At which pressure does the lattice parameter a of SiCO4 (C222_1) reach 6.07 Å, within 0.02 Å? Answered by PBE calculations in GPAW. The settings are limited to 0, 5, 10 and 15 GPa.

Beginning at 0 GPa: 6.34 Å.
The value is too high. Since pressure usually shortens the lattice parameters, the next setting is 5 GPa, which gives 6.19 Å.
By a linear estimate the target lies at about 9.0 GPa. Next run at 10 GPa, the nearest setting: 6.08 Å.
This is within tolerance, and the search ends after three runs.